**The density of Sn4TeSe2S5 (Cm) as a function of share of Sn replaced by Hf**

For Sn4TeSe2S5 (Cm), we seek the share of Sn replaced by Hf that brings the density to 6.0 g/cm³, allowing a deviation of 0.1 g/cm³. The values come from CP2K calculations with PBE. Calculations are available at 0, 25, 50, 75 and 100 % and at no other settings.

At 25 %, the starting point, the result is 5.1 g/cm³. This is too low. Since a single run does not show in which direction to move, a second run is made at 0 %. It gives 4.7 g/cm³.

The linear estimate from the last two runs is about 81 %, and the nearest available setting, 75 %, yields 6.0 g/cm³. This lies within the tolerance of the target, and the search ends after three runs.